To find the biaxial strain in the (100) plane at which HfTi3O8 (P-4m2) had a volume per atom of 12.02 Å³, within 0.01 Å³, a series of PBEsol calculations was run in VASP 6.6.1. Runs were possible at -1, -0.5, 0, +0.5 and +1 % and at no intermediate or further settings.

Starting at −0.5 %, the first result was 11.88 Å³. The value so far was too low. Since stretching a crystal usually gives it more volume, the next run used +0.5 %, which gave 12.02 Å³. This was within the tolerance, and the search ended there.